## Search for the thickness of a film with (11-20) faces at which ZnSiN2 (R3m) reaches a target surface energy

The surface energy of ZnSiN2 (R3m) is to reach 1.00 J/m², within 0.02 J/m², by choice of the thickness of a film with (11-20) faces. Runs use PET-OMat-S in UPET. The available settings are limited to 4.6, 6.1, 7.6 and 9.2 Å.

The search starts at 4.6 Å, with a result of 1.33 J/m².
Run one, at the limit of the range, gave too high a value, which leaves the settings on one side. Of these, 7.6 Å is next and yields 1.07 J/m².
Going further, to 9.2 Å, gives 1.01 J/m².
That is close enough to the target, so the search stops here.